At which biaxial strain in the (100) plane does the in-plane stress of LiBeAs (P4/nmm) reach -2.221 GPa, within 0.400 GPa? Calculations with PBEsol in GPAW answer this. We can run at -3, -1.5, +1.5 and +3 % and at no other setting.

The run at +1.5 % comes first and gives 2.059 GPa. With the value too high and given that more stretching needs more tensile stress, the search continues at -1.5 %: -2.370 GPa.

The result is within tolerance, which ends the search after two runs. By interpolation, the value -2.221 GPa itself lies at about -1.40 %.